Finding the pressure that gives TaCrC2 (P-6m2) a set density

The density of TaCrC2 (P-6m2) depends on the pressure. We look for the setting that gives 9.764 g/cm³, within 0.030 g/cm³. Each run uses PBE in GPAW 26.7.0. We can run the calculation only at 0, 5, 10 and 20 GPa.

The search starts at 0 GPa, with a result of 9.109 g/cm³. Physics points the way here: pressure raises the density. With the value too low, we pick 5 GPa. The result is 9.288 g/cm³. Fit a straight line to the last two points. It predicts the target at about 18.3 GPa. At 20 GPa, the nearest setting, we obtain 9.774 g/cm³. This meets the target of 9.764 g/cm³. The search ends.